# The strain along [010] under uniaxial stress needed for a given band gap of Ge3Sn2Te3S2 (Cm)

For Ge3Sn2Te3S2 (Cm), the task is to find the strain along [010] under uniaxial stress at which the band gap comes to 0.58 eV, give or take 0.01 eV. The runs were done with r2SCAN in VASP 6.6.1. Since the calculations can only be done at -2.4, -1.6, -0.8 and 0 %, the question really comes down to which of these settings gets closest.

Starting at 0 %, the value is 0.62 eV. Starting at an extreme setting has a useful consequence here: the value was too high, so every remaining candidate lies on the same side. The next run used −1.6 % and returned 0.49 eV. A straight line through the last two runs reaches the target at about −0.49 %. The nearest setting available is −0.8 %, which gives 0.58 eV. This is close enough to the target of 0.58 eV, and the search ends after three runs.